Finding the biaxial strain in the (0001) plane that gives GeSiC2 (R3m) the wanted minimum direct gap

I ran GFN1-xTB in tblite to find the biaxial strain in the (0001) plane at which GeSiC2 (R3m) reaches a minimum direct gap of 1.989 eV. The tolerance was 0.007 eV. At the moment the only settings I can compute are 0, +1, +2 and +3 %.

I started at 0 %. That gives 1.928 eV.

Since the first run already used a setting at the end of the range, there was nowhere to go but back. Its value had been too low. I moved to +2 %. That run gives 2.011 eV.

From the last two runs, a linear estimate gives about +1.5 %. The closest available choice is +1 %. The result there is 1.976 eV.

The search ends without a match. The results for +1 % and +2 % bracket 1.989 eV, and there is no setting between these two. Still, neither is close enough. I would report +1 %, which gives 1.976 eV and is the closer of the two. A linear estimate puts the crossing at about +1.4 %.